Among 12 crystals of space group C222, a crystal with a band gap of 4.3 eV, within 0.2 eV, is sought. Each candidate is calculated in turn with rSCAN using GPAW. All structures were relaxed with r2SCAN before these calculations.

Each candidate is listed below with its mean atomic mass, which is already known.

| candidate | mean atomic mass (u) |
|---|---|
| TiSi2O6 | 22.2 |
| Si2GeO6 | 25.0 |
| Ti2GeO6 | 29.4 |
| Si2SnO6 | 30.1 |
| Ti2MoSi6 | 40.0 |
| Ti2TaSi6 | 49.5 |
| Ti2WSi6 | 49.8 |
| Si2CO6 | 18.2 |
| TiGe2O6 | 32.1 |
| Mg2ZnCd3Te6 | 101.4 |
| GaInSb2 | 107.0 |
| Al4Cu2AsPSe4 | 54.7 |

Earlier results for crystals of space group C222 show that a higher mean atomic mass mostly comes with a smaller band gap. This trend guides the choice of candidates.

The calculation for Ti2WSi6, chosen first, gives a band gap of 0.0 eV.

Too low. Moving to a lower mean atomic mass, the next candidate is Si2CO6 (18.2 u), with a result of 6.7 eV.

Linear estimation from the last two results places the target near a mean atomic mass of 29.5 u. The closest remaining candidate is Ti2GeO6, at 29.4 u, which gives 4.2 eV.

The result agrees with the target of 4.3 eV within the tolerance. The search ends with this crystal.